**The pressure required for a given lattice parameter a of In2PN (P3m1)**

Calculations with AM05 in SIESTA 5.4.2 are used to find the pressure at which the lattice parameter a of In2PN (P3m1) comes to 3.84 Å, allowing a deviation of 0.01 Å. Calculations can be performed only at the following settings: 0, 1, 2 and 3 GPa.

The search begins at 0 GPa, where the value obtained is 3.86 Å. At this stage the result is too high. It is known that pressure usually shortens the lattice parameters, and the search therefore moves to 2 GPa, where the value is 3.82 Å. A straight line through the last two runs reaches the target at about 1.0 GPa. The nearest available setting is 1 GPa, which gives 3.84 Å. It agrees with the target of 3.84 Å within the tolerance, which concludes the search.